### Which of the crystals of space group I-42d that contain selenium has the wanted band gap

Sought is a crystal among 9 crystals of space group I-42d that contain selenium whose band gap lies within 0.10 eV of 2.46 eV. Calculations use LDA in GPAW, one candidate after another. All structures come from an earlier relaxation with r2SCAN, a different method.

Each candidate's mean atomic mass is listed here:

<table>
<tr><th>candidate</th><th>mean atomic mass (u)</th></tr>
<tr><td>InCuSe2</td><td>84</td></tr>
<tr><td>LiAlSe2</td><td>48</td></tr>
<tr><td>GaCuSe2</td><td>73</td></tr>
<tr><td>SiSe2</td><td>62</td></tr>
<tr><td>AgBSe2</td><td>69</td></tr>
<tr><td>LiInSe2</td><td>70</td></tr>
<tr><td>TlCuSe2</td><td>106</td></tr>
<tr><td>AlCuSe2</td><td>62</td></tr>
<tr><td>GeSe2</td><td>77</td></tr>
</table>

To choose the next candidate, use the trend seen earlier for crystals of space group I-42d that contain selenium: those with a higher mean atomic mass mostly have a smaller band gap.

For AgBSe2, the first candidate, the calculation gives 1.46 eV.

Since the value is too low, the search moves to a lower mean atomic mass. The choice is LiAlSe2 (48 u), which gives 2.87 eV.

Too high. Next is SiSe2, chosen for its higher mean atomic mass of 62 u, and it gives 2.39 eV.

Match found. The search is complete after three runs.